## Screening of sheets that contain cadmium by ionisation energy

Among 10 sheets that contain cadmium, the aim is to find one whose ionisation energy equals 6.256 eV to within 0.040 eV. Candidates are calculated one after another with PBE+D3(BJ) in Quantum ESPRESSO.

Earlier calculations provide the mean nearest-neighbour distance for all candidates. These values are collected below.

\begin{tabular}{lrr}
\hline
candidate & form & mean nearest-neighbour distance (Å) \\
\hline
ZnCdBr2Cl2 & single layer & 2.5682 \\
ZnCdBr4 & single layer & 2.6719 \\
CdI2 & 2 layers & 3.0046 \\
In2Cd2O5 & 2 layers & 2.2431 \\
CdBr2 & 2 layers & 2.7961 \\
CdHgBr4 & single layer & 2.8127 \\
ZnCd2Cl6 & 2 layers & 2.5515 \\
CdF2 & single layer & 2.2791 \\
ZnCdCl4 & single layer & 2.5142 \\
CaCdCl4 & 2 layers & 2.6776 \\
\hline
\end{tabular}

Among sheets that contain cadmium, a larger mean nearest-neighbour distance mostly goes with a smaller value of ionisation energy, according to earlier results. The search makes use of this. For ZnCdBr2Cl2, the first candidate, the calculation gives 7.224 eV. To bring the value down, the next candidate is CdHgBr4, with a larger mean nearest-neighbour distance of 2.8127 Å. Its result is 6.980 eV. The result lies above the target. The search therefore moves to CdI2, whose mean nearest-neighbour distance is larger at 3.0046 Å, and obtains 6.250 eV. The crystal therefore meets the requirement, and no further candidate is examined.